Task: pick out, from 11 films that contain tellurium, one with an electron affinity of 3.54 eV (within 0.04 eV). The electron affinity comes from PBE+D3(BJ) runs in GPAW, one crystal per run. The geometries come from an earlier relaxation with PBE. From earlier calculations we have the band gap of all candidates. The table lists them.

```json
[
  {"candidate": "MgTe(10-10)", "crystal structure": "wurtzite", "film": "4.0 Å", "band gap (eV)": 2.857},
  {"candidate": "CdTe(11-20)", "crystal structure": "wurtzite", "film": "11.7 Å", "band gap (eV)": 1.457},
  {"candidate": "Mg2TeS(10-10)", "crystal structure": "–", "film": "7 Å, S at the surface", "band gap (eV)": 1.487},
  {"candidate": "ZnCdTe2(11-20)", "crystal structure": "P3m1", "film": "9.0 Å", "band gap (eV)": 1.708},
  {"candidate": "Sb4Te3Se3(010)", "crystal structure": "C2/m", "film": "8.3 Å", "band gap (eV)": 1.075},
  {"candidate": "Cd3TeSeS(11-20)", "crystal structure": "P3m1", "film": "8.8 Å", "band gap (eV)": 1.399},
  {"candidate": "Zn4TeS3(10-10)", "crystal structure": "–", "film": "13 Å, Te at the surface", "band gap (eV)": 0.758},
  {"candidate": "ZnBeTeS(11-20)", "crystal structure": "R3m", "film": "5.9 Å", "band gap (eV)": 1.892},
  {"candidate": "BiSb3Te3Se3(010)", "crystal structure": "Cm", "film": "8.3 Å", "band gap (eV)": 0.933},
  {"candidate": "MgTe2(111)", "crystal structure": "Pa-3", "film": "12.3 Å", "band gap (eV)": 0.682},
  {"candidate": "Hg3TeSe2(010)", "crystal structure": "Imm2", "film": "6.8 Å", "band gap (eV)": 0.568}
]
```

For films that contain tellurium, earlier results link band gap and electron affinity. Where the band gap is larger, the electron affinity is mostly smaller. That steers the search.

Zn4TeS3(10-10) comes first. Its electron affinity is 3.69 eV.

Too high. The next candidate should have a larger band gap. We take BiSb3Te3Se3(010) (0.933 eV), which gives 3.75 eV.

Against the rule of thumb, BiSb3Te3Se3(010) takes us further from the target. The band gap is clearly not the only factor. We keep going. A larger band gap should bring the value down. So we try Sb4Te3Se3(010), at 1.075 eV. The result is 3.72 eV.

Drawing a straight line through the last two results suggests a band gap of about 1.927 eV. Next is ZnBeTeS(11-20), which comes nearest with 1.892 eV. It returns 3.55 eV.

That is the crystal we wanted. It took four runs.